This search asks which of 9 crystals that contain nitrogen reaches an elastic constant C33 of 48.27 GPa, within 10.00 GPa. We use PET-OMat-S+D3(BJ) in UPET and calculate one candidate at a time.

We begin with what earlier calculations tell us: the volume per atom of every candidate, shown in the table below.

| candidate | volume per atom (Å³) |
|---|---|
| Sc2AlInN4 (R-3m) | 10.845 |
| In5BN6 (P31m) | 13.554 |
| Ti2BrN2Cl (R3m) | 15.295 |
| Hf2BrN2Cl (R3m) | 17.522 |
| Y2Sc3In2N7 (R3m) | 12.530 |
| Zr2BrN2Cl (R3m) | 17.836 |
| GaAlN2 (P3m1) | 10.953 |
| YIn5N6 (P-3m1) | 13.024 |
| ScInN2 (P4/mmm) | 12.019 |

Among crystals that contain nitrogen, earlier results show that the elastic constant C33 is mostly lower when the volume per atom is larger. This guided which candidate we tried.

First we calculate In5BN6, which gives 263.91 GPa. The result is above the target. Following the rule of thumb, we turn to a larger volume per atom and try Hf2BrN2Cl (17.522 Å³), which gives 31.75 GPa. That is too low. The next candidate should have a smaller volume per atom, so we choose Ti2BrN2Cl, with 15.295 Å³, and obtain 49.60 GPa. This crystal is therefore the one we set out to find, with 48.27 GPa as the target, and no further candidates needed checking.